**Screening crystals of space group P-43m that contain tellurium for a target formation energy**

Among 10 crystals of space group P-43m that contain tellurium, we look for a formation energy of -0.9924 eV/atom, allowing 0.0300 eV/atom. Candidates are calculated one after another with r2SCAN in the unnamed code. Each candidate's mean atomic mass is already available, as shown below.

\begin{tabular}{lr}
\hline
candidate & mean atomic mass (u) \\
\hline
VAg3Te4 & 111 \\
Be4Te3O & 54 \\
MgHg3Te4 & 142 \\
Li3VTe4 & 73 \\
CdHg3Te4 & 153 \\
Cd4TeS3 & 84 \\
MnCd3Te4 & 113 \\
Y4P2Te3 & 89 \\
Y4Sb2Te3 & 109 \\
Y4As2Te3 & 99 \\
\hline
\end{tabular}

Among crystals of space group P-43m that contain tellurium, a higher mean atomic mass has mostly gone with a higher formation energy in earlier results. We use this to pick candidates.

1. Y4As2Te3 comes first, and its formation energy is -1.0670 eV/atom.
2. Since the value falls short, we try Y4Sb2Te3, whose mean atomic mass is higher at 109 u. It gives -0.9769 eV/atom.

With -0.9769 eV/atom, Y4Sb2Te3 reaches the target of -0.9924 eV/atom. The search took two runs.